Target: a strain normal to the plane of −0.65 % (tolerance 0.10 %) for AlInO3 (R3c), adjusted through the biaxial strain in the (0001) plane. Method: PET-OMAD-S, UPET 0.3.1. Calculations are available only at -1.6, -0.8, +0.8 and +1.6 %.

The first run, at −0.8 %, gives 0.67 %. The result is too high. The side of the next step is fixed by the fact that a crystal that is stretched in a plane usually gets thinner across it, and the run at +1.6 % gave −1.19 %. Drawing a straight line through the last two points places the target at about +0.90 %. The run at +0.8 %, the nearest available setting, gives −0.68 %. This value lies within the tolerance of the target, and the search stops here.